### A search among crystals of three elements for a given effective hole mass

We searched among 12 crystals of three elements for one with an effective hole mass of 2.76 mₑ, within 0.09 mₑ, calculating the effective hole mass with mBJ in VASP for one candidate at a time. The structures entering the calculations were taken from an earlier relaxation with r2SCAN. The table below lists the band gap of each candidate, as known from earlier calculations.

```
candidate                  band gap (eV)
MgZrS3 (Cm)                        0.866
LaScO3 (cubic perovskite)          2.915
Zn2CdO3 (R3)                       1.966
ZrGe2O6 (C222)                     6.483
LaTlS2 (R-3m)                      2.409
WSe3O12 (R-3)                      2.213
Nb2Pb3O8 (C2)                      3.881
Na4HgAs2 (R-3m)                    1.672
Ti5SiN8 (F-43m)                    1.142
Sr3Nb2O8 (R-3m)                    5.645
ScNbO4 (P-4m2)                     2.827
InTl3S4 (I422)                     0.648
```

Among crystals of three elements, earlier results indicate that a larger band gap is mostly accompanied by a larger effective hole mass. This relation was used to select the next candidate.

For the first candidate, InTl3S4, we obtain an effective hole mass of 0.65 mₑ. As the value lies below the target, the search continued with Nb2Pb3O8, which has a larger band gap of 3.881 eV and gives 1.32 mₑ. The value falls short of the target, and we therefore selected Sr3Nb2O8, whose band gap of 5.645 eV is larger. Its calculation gives 2.82 mₑ. With agreement within the tolerance, this crystal is the one sought, found after three runs.